The task is to find which of 11 crystals that contain silver has a minimum direct gap of 2.835 eV, to within 0.100 eV. Calculations with rSCAN in GPAW give the minimum direct gap of one candidate at a time. Before these calculations, the crystal structures had been relaxed with PBEsol.

The table below lists the mean atomic mass of each candidate, which is already known.

```
candidate           mean atomic mass (u)
NaAgBr2 (R-3m)                     72.67
Ag2O (Pn-3m)                       77.25
RhAgO2 (R-3m)                      60.69
NaAgCl2 (R-3m)                     50.44
Y3AgTeSeS3 (P-6)                   75.26
CuAgB2H8 (P3m1)                    16.76
InAgSe2 (I-42d)                    95.16
Rb2InAgCl6 (Fm-3m)                 60.63
NaAgF2 (R-3m)                      42.21
Ag4SO (P-43m)                      79.92
LuZnAgP2 (P3m1)                    82.03
```

Earlier results indicate that, within crystals that contain silver, the minimum direct gap is mostly smaller where the mean atomic mass is higher. This trend guides the selection.

The first candidate is Y3AgTeSeS3, and its minimum direct gap is 1.990 eV. To raise the result, the next candidate is Rb2InAgCl6, whose mean atomic mass of 60.63 u is lower. It gives 1.393 eV. Contrary to the rule of thumb, Rb2InAgCl6 takes the result further from the target. The mean atomic mass evidently does not decide everything, and we continue. Since the value is too low, the search moves to CuAgB2H8, whose mean atomic mass is lower at 16.76 u. Its result is 2.772 eV. This matches the target of 2.835 eV, and the search stops after three runs.